**Matching a required minimum direct gap within crystals that contain chlorine**

Among 10 crystals that contain chlorine, a minimum direct gap of 6.96 eV, within 0.20 eV, is sought. Each candidate is calculated in turn with PBE0@PBE in GPAW. The crystal structures had been relaxed with PBE before these calculations. The following table gives the known mean atomic mass of each candidate.

```
candidate     structure  mean atomic mass (u)
CsTlCl2           P-3m1                 102.0
Li2HClO            Pnma                  13.3
CsAgAuCl3          Ama2                  90.7
BaBrCl           P4/nmm                  84.2
Mg4PCl5           P-62m                  30.5
K2Zn3P2Cl2         Ima2                  45.2
RbClO4            F-43m                  30.8
Cs2Au2Br3Cl3       Fmm2                 100.6
K3BrCl2            Immm                  44.7
CsPbCl3            Pnma                  89.3
```

Within crystals that contain chlorine, earlier results show mean atomic mass and minimum direct gap mostly moving in opposite directions, a higher mean atomic mass with a smaller minimum direct gap. This guides the search.

First candidate: K2Zn3P2Cl2. Its minimum direct gap comes out as 3.73 eV. The value falls short of the target, so the next candidate has a lower mean atomic mass. Li2HClO, at 13.3 u, gives 7.63 eV. This is too high, so the next candidate has a higher mean atomic mass: Mg4PCl5, with 30.5 u. It gives 4.41 eV. The search found no match. By the results and the search rule, the wanted crystal should have a mean atomic mass from 13.3 u to 30.5 u, and no untried candidate lies in that range. The closest result was 7.63 eV, for Li2HClO.